Biaxial strain in the (0001) plane needed for a given density of states near the Fermi level in ZrNbN2 (P-6m2)

At which biaxial strain in the (0001) plane does ZrNbN2 (P-6m2) reach a density of states near the Fermi level of 0.48 states/eV per atom, within 0.01 states/eV per atom? Runs with r2SCAN in the unnamed code answer this. Only -3, -1.5, 0, +1.5 and +3 % are open for calculation.

First run at 0 % gives 0.38 states/eV per atom.

The value is below target. To find the direction, a second run at +3 % gives 0.48 states/eV per atom.

Close enough to the target of 0.48 states/eV per atom. Search finished.